This search looked among 8 crystals that contain hafnium for one with a refractive index of 2.0, within 0.1, calculating one candidate after another with r2SCAN in the unnamed code.

Values of the minimum direct gap from earlier calculations are given below for all candidates.

\begin{tabular}{lrr}
\hline
candidate & structure & minimum direct gap (eV) \\
\hline
HfSiC2 & P6\_3mc & 1.39 \\
Ba2HfTiO6 & Fm-3m & 2.90 \\
Ba2HfS4 & I4/mmm & 1.33 \\
Zr3HfO8 & C222 & 4.62 \\
HfSiO4 & P2 & 5.27 \\
Hf2GeN4 & I-42d & 2.11 \\
HfZnGa2N4 & I-42m & 3.06 \\
HfSO & P2\_13 & 4.00 \\
\hline
\end{tabular}

For crystals that contain hafnium, a larger minimum direct gap had mostly gone with a lower refractive index in earlier results, and this was used to decide which candidate to try.

The calculation for HfSO, taken first, gave 2.6.

Being too high, the result pointed to a larger minimum direct gap. HfSiO4 (5.27 eV) was calculated next and gave 1.7.

A straight line through the last two results put the target at a minimum direct gap of about 4.85 eV. Of the candidates left, Zr3HfO8 came nearest, at 4.62 eV, and gave 2.0.

This crystal met the target within the tolerance, so the search ended here.